The task is to find the pressure that brings the density of HfSnS4 (P-4m2) to 5.753 g/cm³, within 0.020 g/cm³. Each run is a calculation with PBEsol in VASP. Calculations are available only at the following settings: 0, 1.5, 3 and 6 GPa.

We begin at 0 GPa. The result is 5.657 g/cm³.
So far the result is too low. It is known that pressure raises the density. The search therefore moves to 1.5 GPa. The value there is 5.762 g/cm³.
The result is close enough to 5.753 g/cm³. The search is complete after two runs.